Using UPET 0.3.1 and PET-OMAD-S+D3(BJ), the density of 9 crystals of space group Cm that contain nitrogen is calculated one candidate at a time until a value of 4.960 g/cm³ within 0.100 g/cm³ is found. Each candidate is listed below with its known mean atomic mass.

```
candidate     mean atomic mass (u)
Y2ScInN4                        49
Sc2AlGaN4                       30
Y2ScGaN4                        44
ScAl2GaB2N6                     23
Y2ScAlN4                        38
Sc2Al3BN6                       22
Al2InN3                         35
ScAl4GaIn2N8                    35
AlB5P3N3                        18
```

For crystals of space group Cm that contain nitrogen, earlier results indicate that the density is mostly higher where the mean atomic mass is higher. Candidates are chosen accordingly.

The first candidate is Y2ScInN4, with a calculated density of 6.391 g/cm³. As the last value lies above the target, Al2InN3, with a lower mean atomic mass of 35 u, follows. It yields 4.964 g/cm³. This crystal is therefore the one sought, and the search ends after two runs.